### Which pressure brings GaInAg2S4 (I-4) to the desired mean nearest-neighbour distance

Using PBE in VASP, I searched for the pressure at which the mean nearest-neighbour distance of GaInAg2S4 (I-4) equals 2.36 Å, within a tolerance of 0.01 Å. Please keep in mind that the runs are restricted to 0, 1, 2 and 4 GPa.

At 0 GPa, the first calculation gave 2.40 Å.
With the result too high, I relied on the fact that pressure usually brings the atoms closer together. That points towards 1 GPa, which gave 2.39 Å.
A linear estimate from the last two runs places the target at about 4.0 GPa. I ran the nearest available setting, 4 GPa, and obtained 2.36 Å.
With this result the target is met within the tolerance, after three runs.

The following table summarises each run in turn, from first to last.

```json
[
  {"pressure (GPa)": 0, "mean nearest-neighbour distance (Å)": 2.40},
  {"pressure (GPa)": 1, "mean nearest-neighbour distance (Å)": 2.39},
  {"pressure (GPa)": 4, "mean nearest-neighbour distance (Å)": 2.36}
]
```